### Which of the crystals that contain oxygen has the maximum zone-centre phonon frequency without LO shift we want

Here we have 16 crystals that contain oxygen, and we want the one whose maximum zone-centre phonon frequency without LO shift is 274.47 cm⁻¹, give or take 10.00 cm⁻¹. The maximum zone-centre phonon frequency without LO shift of each candidate gets calculated with PBE+D4 in CP2K 2026.2, one after the other.

Here is the mean nearest-neighbour distance for every candidate, taken from earlier calculations:

```
candidate          mean nearest-neighbour distance (Å)
CaCuSeO (Pmmm)                                   2.295
HgAs2O6 (P-31m)                                  1.928
SiO2 (P3_221)                                    1.625
BiSbO4 (P2_1/c)                                  2.032
ZnCdO2 (R3m)                                     2.035
InCuO2 (R-3m)                                    1.938
KBiO2 (R-3m)                                     2.535
InAgO2 (R-3m)                                    2.120
CuO (P4_2/mmc)                                   1.953
CaCuTeO (Pmmm)                                   2.383
Rb3K3Ag2O2 (P4mm)                                2.936
Ca4Sb2O (I4/mmm)                                 2.678
BaBiIO2 (Cmcm)                                   2.610
BaInIO2 (Cmcm)                                   2.487
Zn3CdO4 (Amm2)                                   2.001
ZnO (P4_2/mnm)                                   1.957
```

We can lean on earlier results here. For crystals that contain oxygen, a larger mean nearest-neighbour distance mostly comes with a lower maximum zone-centre phonon frequency without LO shift. First up is ZnCdO2, at 532.32 cm⁻¹. The value is too high. A crystal with a larger mean nearest-neighbour distance is taken next, BaInIO2 (2.487 Å), and gives 527.13 cm⁻¹. That is too high, so a crystal with a larger mean nearest-neighbour distance comes next: Rb3K3Ag2O2, with a mean nearest-neighbour distance of 2.936 Å. It gives 278.45 cm⁻¹. Here we have it: this crystal is the one we wanted.